**Volume per atom of InAgO2 (R-3m) as a function of share of In replaced by Bi**

At which share of In replaced by Bi does the volume per atom of InAgO2 (R-3m) reach 17.5 Å³, within 0.2 Å³? We answer this with calculations using MACE-MPA-0 in MACE 0.3.16. Only the following settings can be used in a run: 0, 33.3, 66.7 and 100 %.

Run 1 is at 33.3 % and gives 16.5 Å³. The result is too low, and one point does not give a direction. A second run at 0 % gives 15.6 Å³. A linear estimate from the last two runs puts the target near 70 %. We use the closest available setting, 66.7 %. It gives 17.6 Å³. The value is close enough to the target of 17.5 Å³, so no further run is needed.

All runs from this section are collected in the following table, in the order they were carried out.

| share replaced (%) | volume per atom (Å³) |
|---|---|
| 33.3 | 16.5 |
| 0 | 15.6 |
| 66.7 | 17.6 |